Question: which of 12 point defects in crystals that contain boron has a maximum gap near the Fermi level of 2.98 eV, within 0.20 eV? We calculate the maximum gap near the Fermi level one candidate at a time, using r2SCAN+rVV10 in the unnamed plane-wave code.

We already have changes in volume per atom for all candidates from earlier calculations. They are listed below.

| candidate | crystal structure | defect | change in volume (%) |
|---|---|---|---|
| BP | zinc blende | In-doped, cell of 54 atoms | 3.73 |
| BN | P-6m2 | 12.5% C | 1.79 |
| SrSnB2O6 | R-3 | Bi-doped, cell of 40 atoms | 2.58 |
| AlBO3 | R-3c | Sn-doped, cell of 40 atoms | 5.47 |
| B | R-3m | Mn-doped, cell of 48 atoms | 0.35 |
| AlInB2P4 | Amm2 | Si-doped, cell of 32 atoms | -0.79 |
| BaGeB2O6 | R-3 | P-doped, cell of 40 atoms | 3.74 |
| AgBC4N4 | P-43m | Ga-doped, cell of 40 atoms | 5.31 |
| Mg3BN3 | P6_3/mmc | Ge-doped, cell of 56 atoms | 1.56 |
| AlB2PN2 | Cm | 8.33% O | -2.85 |
| YAl3B4O12 | R32 | Zn-doped, cell of 40 atoms | 2.02 |
| Ga3B4P7 | I-4m2 | 6.67% Ge | -0.12 |

Among point defects in crystals that contain boron, a larger change in volume per atom mostly goes with a larger maximum gap near the Fermi level. This comes from earlier results. It helps us pick the next candidate. We start with Zn-doped YAl3B4O12. The result is 5.66 eV. Above target. The next choice is Si-doped AlInB2P4, with a smaller change in volume per atom of -0.79 %. Its result is 0.39 eV. A straight line through the last two results puts the target at a change in volume per atom of about 0.59 %. Of the remaining candidates, Mn-doped B comes nearest (0.35 %). It gives 0.58 eV. The result is below the target. The next candidate should have a larger change in volume per atom. We take BN with 12.5% C, whose change in volume per atom is 1.79 %, and get 2.89 eV. The result is close enough to the target. So this crystal is the one we wanted.